The question is which pressure brings the lattice parameter a of Ta3AlCo8 (R3m) to 4.6535 Å, within 0.0050 Å. Calculations with PET-OMat-S in UPET 0.3.1 answer it. The set of possible settings is limited to 0, 5, 10 and 15 GPa.

At 0 GPa, the first result is 4.7201 Å. The value so far is too high. It is known that pressure usually shortens the lattice parameters. This points to 10 GPa. The run there gave 4.6546 Å. The value falls inside the tolerance. The search took two runs in all.